The aim is to find which of 11 crystals of three elements has a Debye temperature of 357.13 K, within 10.00 K. The Debye temperature is calculated for one candidate at a time with r2SCAN+rVV10 in VASP. Each candidate is listed below with its known mean atomic mass.

| candidate | structure | mean atomic mass (u) |
|---|---|---|
| ZrSn3O8 | R-3 | 47.9 |
| Sn3Te2Se | P-3m1 | 115.1 |
| In4AsP3 | P-43m | 78.4 |
| Ga3AsP2 | P3m1 | 57.7 |
| NiAs2O6 | P-31m | 33.8 |
| Ca3BiN | Pm-3m | 68.6 |
| Cd4Se3S | P3m1 | 89.8 |
| LaRh3B | Pm-3m | 91.7 |
| AlRu2Mo | Heusler | 81.3 |
| NbFeSb | half-Heusler | 90.2 |
| LaOF | half-Heusler | 58.0 |

For crystals of three elements, earlier results indicate that the Debye temperature is mostly lower when the mean atomic mass is higher. This rule guided the next choice.

Starting with AlRu2Mo, the calculated Debye temperature is 445.69 K. The value is above the target, and LaRh3B, with a higher mean atomic mass of 91.7 u, is tried next. It gives 355.18 K. Since the result agrees with 357.13 K, this crystal is the one that was looked for.